A mean nearest-neighbour distance of 1.9986 Å, within 0.0002 Å, is targeted for ScAl5N6 (C2/m) by varying the strain along [010] under uniaxial stress. All runs were made in UPET 0.3.1 with PET-OMat-S+D3(BJ). Only a fixed set of settings can be used for the runs, namely -2, -1, 0, +1 and +2 %.

The initial run was done at 0 % and yields 1.9967 Å. The value so far is too low. Since stretching a crystal usually moves its atoms apart, the next run uses +1 %, which gives 1.9980 Å. The last step went the right way but not far enough, so +2 % is tried next. It gives 1.9985 Å. The result is close enough to the target of 1.9986 Å, and three runs were needed in total.